The target is a mean nearest-neighbour distance of 3.0547 Å for BiSbTe2Se (R3m), within 0.0020 Å. I varied the biaxial strain in the (0001) plane and calculated each setting with PET-OMat-S+D3(BJ) in UPET. The runs are limited to 0, +1.2, +2.4 and +3.6 %.

The first run, at 0 %, gives 3.0208 Å. Right now the value is too low. Since stretching a crystal usually moves its atoms apart, I moved to +1.2 %. The value there is 3.0324 Å.

From the last two runs, a linear estimate gives about +3.5 %. The closest available choice is +3.6 %. The result there is 3.0558 Å. At +3.6 % I get 3.0558 Å, which is within tolerance. That ends the search after three runs.